Which of 11 crystals of three elements has a band gap of 1.30 eV within 0.06 eV? Candidates calculated in turn with HSE06+D3(BJ)-ATM using the unnamed code. Input structures: relaxed with PBE+D3(BJ). Mean atomic mass is available for every candidate:

```
candidate  structure  mean atomic mass (u)
AlB3N4          Imm2                  14.4
Nb2Br5Cl3         Cm                  69.2
CaTe3N           R-3                  87.4
WMoSe4          Pmmn                  99.3
Al2SeS         P-3m1                  41.2
In2SeS         P-3m1                  85.2
ZnSnO2          P4mm                  54.0
Ga4Te3Se        P3m1                  92.6
Sn4Se3S5          Pm                  72.7
Ga2SeS         P-3m1                  62.6
AlB3P4          Imm2                  22.9
```

For crystals of three elements, earlier results give a trend: where the mean atomic mass is higher, the band gap is mostly smaller. The choice of candidates follows this. First candidate: CaTe3N. Band gap: 0.00 eV. This is too low, so the next candidate has a lower mean atomic mass: ZnSnO2, with 54.0 u. It gives 2.28 eV. A line through the last two points gives mean atomic mass near 68.4 u. Nb2Br5Cl3, at 69.2 u, is nearest. Result 1.79 eV. Linear estimate: mean atomic mass about 84.4 u. Closest remaining candidate In2SeS (85.2 u): 1.34 eV. This is the crystal sought. Search closed.